Locating the biaxial strain in its plane at which CdCl2 (single layer) reaches a target maximum zone-centre phonon frequency without LO shift

The question is which biaxial strain in its plane brings the maximum zone-centre phonon frequency without LO shift of CdCl2 (single layer) to 237.3 cm⁻¹, within 0.7 cm⁻¹. Calculations with LDA in GPAW answer it. The available settings are limited to -0.8, 0, +0.8 and +1.6 %.

At 0 % the result is 242.1 cm⁻¹. This is above the target. To find which way to go, a second run follows at +0.8 %. It gives 237.4 cm⁻¹. The result lies within tolerance. Total: two runs.